### Identifying, among crystals of space group Pmmm, a crystal with a specified mean nearest-neighbour distance

To find a crystal with a mean nearest-neighbour distance of 2.8497 Å, within 0.0300 Å, among 14 crystals of space group Pmmm, the candidates are calculated successively with PET-OMat-S in UPET 0.3.1. The table below gives the mean atomic mass of every candidate, which is known in advance.

| candidate | mean atomic mass (u) |
|---|---|
| MgMn2Al4Ni | 37.60 |
| TaIrO4 | 72.86 |
| BaSrZrTiO6 | 46.00 |
| Ti2NbVO8 | 30.63 |
| MnFePd2 | 80.91 |
| Co2NiPd | 70.74 |
| Ti2TaRuO8 | 42.15 |
| Hg2Sn2TeS3 | 107.80 |
| TaCoCuIr | 123.91 |
| CaLiAlSb2 | 63.50 |
| TiTaAlRu | 89.22 |
| Hf2TiTaSi4 | 87.27 |
| Ti2TaNbSi4 | 60.24 |
| Ge2Sn2TeS3 | 75.81 |

Among crystals of space group Pmmm, a higher mean atomic mass has in earlier results mostly gone together with a larger mean nearest-neighbour distance. The search draws on this tendency. For BaSrZrTiO6, the first candidate, the calculation yields 2.1864 Å. Since the value falls short of the target, the next candidate should have a higher mean atomic mass. The choice falls on Hg2Sn2TeS3 (107.80 u), which gives 2.8365 Å. With this value, the crystal meets the target of 2.8497 Å and the search is complete after two runs.